Which of 11 crystals of space group P3m1 has a volume per atom of 24.78 Å³, within 0.90 Å³? The candidates are calculated one by one with optB88-vdW in CP2K.

The following table gives the mean atomic mass of every candidate, which is known in advance.

```
candidate   mean atomic mass (u)
PtTeSe                    133.88
SnIBr                     108.50
Zr2NbCN2                   52.56
Ge3I5Br                   103.59
Hf2TiSe3S3                 81.99
Re2TeSe3                  122.82
HfSiC2                     57.65
ZrHfTi2S8                  51.83
Cd6Te3Se2S                103.94
WSnS4                      71.80
Zr2WSnSe8                  93.06
```

In earlier results for crystals of space group P3m1, the mean atomic mass and the volume per atom mostly rise together: a higher mean atomic mass goes with a larger volume per atom. This is used to select candidates. The first crystal calculated is Cd6Te3Se2S, with the result 32.52 Å³. Since the value is too high, a candidate with a lower mean atomic mass follows, namely Hf2TiSe3S3 with 81.99 u. The calculation gives 22.75 Å³. A straight line through the last two results puts the target at a mean atomic mass of about 86.55 u. Of those left, Zr2WSnSe8 comes nearest (93.06 u), and it gives 25.15 Å³. This crystal is therefore the one sought, and the search ends.